## Finding the biaxial strain in the (10-10) plane at which AlInS3 (P6_3/mmc) attains a chosen minimum direct gap

At what biaxial strain in the (10-10) plane does AlInS3 (P6_3/mmc) reach a minimum direct gap of 2.21 eV, within 0.01 eV? I addressed this with a series of HSE06@PBE calculations in GPAW. All calculations start from structures that I relaxed previously with PBEsol. Calculations can be carried out only at the following settings: -2, -1, 0, +1 and +2 %.

The first run, at +1 %, gave 2.13 eV. With the result below the target and no direction yet known, I tried 0 % next, which gave 2.21 eV. The value at 0 %, 2.21 eV, satisfies the target. This required two runs altogether.